Problem: find the pressure for which the minimum direct gap of SnO2 (rutile) is 0.89 eV, within 0.02 eV. Method: calculations with PBEsol, carried out in Quantum ESPRESSO 7.5. Runs are possible at 0, 1.5, 3 and 6 GPa and at no other setting.

At 0 GPa, the first calculation gives 0.84 eV. Next comes 3 GPa, which gives 0.99 eV. It is chosen because the first run, made at the extreme setting, gave a value that was too low, so only settings on the opposite side are left to try. From a straight line through the two latest points, the target should be near 1.0 GPa. At 1.5 GPa, the nearest possible setting, we get 0.92 eV. The settings 0 GPa and 1.5 GPa are neighbours, and the target of 0.89 eV lies between their results, but neither result is within the tolerance. The closer of the two is 1.5 GPa, with 0.92 eV. A straight line between the two results reaches the target at about 0.9 GPa.